At which shear strain between [010] and [100] does the mean nearest-neighbour distance of Ti2NbVS8 (Pmmm) reach 2.3844 Å, within 0.0007 Å? I answer this question with calculations using SevenNet-0 in SevenNet. The available data are limited to the settings 0, +1.5, +3 and +4.5 %.

I started the search at 0 %, where the value comes out as 2.3863 Å. I began at one end of the range of settings, and the result there was too high. All remaining candidates lie on the opposite side, so the second run uses +3 %. It gives 2.3796 Å. The straight line through the previous two results meets the target near +0.9 %. I chose +1.5 % as the closest setting and obtained 2.3829 Å. Since the results for 0 % and +1.5 % enclose the target of 2.3844 Å and no setting lies between these two, the search cannot go further, although neither result is within the tolerance. A linear estimate puts the target at about +0.8 %. The best available setting is +1.5 %, with 2.3829 Å.